The search concerned KCl (rock salt): at which pressure would its band gap be 5.460 eV, within 0.050 eV? It was carried out with PW91 in Quantum ESPRESSO 7.5. Only the settings 0, 2, 4 and 8 GPa were open to calculation.

A first run was made at 0 GPa. It gave 5.118 eV. The opening run sat at the limit of the available settings and fell short of the target. With every remaining setting lying on one side, 4 GPa followed and gave 5.691 eV. By a linear estimate through the last two points, the target lay at about 2.4 GPa. At 2 GPa, the nearest setting that could be used, the result was 5.441 eV. Since the value was within the tolerance, the search concluded, having required three runs in all.